Finding a crystal with a chosen band gap among crystals of space group Cm

Which of 10 crystals of space group Cm has a band gap of 2.75 eV, within 0.10 eV? We calculate the band gap with r2SCAN in VASP 6.6.1, one candidate at a time.

Earlier calculations provide the formation energy of every candidate, as listed here.

| candidate | formation energy (eV/atom) |
|---|---|
| ScAl2In3N6 | -0.86 |
| Si4GePb2C5 | 0.47 |
| Zr2HfSiO8 | -3.46 |
| Al5Ga3Sb8 | -0.24 |
| Nb2SnPb3O9 | -2.06 |
| Zn3HgTeSe3 | -0.60 |
| YAlO3 | -3.38 |
| Cu4GeSnTe6 | -0.15 |
| AlGa2InPN3 | -0.48 |
| KPTeH2O3 | -1.50 |

Among crystals of space group Cm, a higher formation energy usually goes with a smaller band gap, according to earlier results. This helps us decide which candidate to try next.

First up is AlGa2InPN3. Its band gap is 0.28 eV. Too low. The next candidate should have a lower formation energy, so we pick YAlO3, with -3.38 eV/atom, and get 2.82 eV. This is the crystal that meets the target, found after two runs.